## The density as a search criterion across crystals that contain hafnium

The goal is a density of 11.1 g/cm³, within 0.2 g/cm³. We test 11 crystals that contain hafnium one by one, using PBE in ABINIT 10.8.3. The table lists the mean atomic mass of each candidate, which is already known.

<table>
<tr><th>candidate</th><th>structure</th><th>mean atomic mass (u)</th></tr>
<tr><td>ZrHf2SnO8</td><td>I-42m</td><td>57.91</td></tr>
<tr><td>BaSrHfTiO6</td><td>Pmmm</td><td>54.73</td></tr>
<tr><td>Sr2HfTiO6</td><td>P4mm</td><td>49.76</td></tr>
<tr><td>HfIn3N4</td><td>Pm-3m</td><td>72.37</td></tr>
<tr><td>HfSnS4</td><td>R-3m</td><td>70.91</td></tr>
<tr><td>HfRu</td><td>CsCl type</td><td>139.78</td></tr>
<tr><td>ZrHf2CN2</td><td>P3m1</td><td>81.37</td></tr>
<tr><td>HfTiO4</td><td>I4_1md</td><td>48.39</td></tr>
<tr><td>Mg2HfTiO6</td><td>Fm-3m</td><td>37.10</td></tr>
<tr><td>HfO2</td><td>I4_1/amd</td><td>70.16</td></tr>
<tr><td>Y2HfB6</td><td>R-3m</td><td>46.80</td></tr>
</table>

For crystals that contain hafnium, mean atomic mass and density mostly rise together in earlier results. A higher mean atomic mass therefore suggests a higher density.

For HfSnS4, the first candidate, the density is 5.3 g/cm³. Since the value is too low, we try HfRu. Its mean atomic mass of 139.78 u is higher. The result is 13.6 g/cm³. This is too high, so a crystal with a lower mean atomic mass is next: ZrHf2CN2, with 81.37 u. It gives 11.1 g/cm³. This is the crystal sought. In total, three runs were made.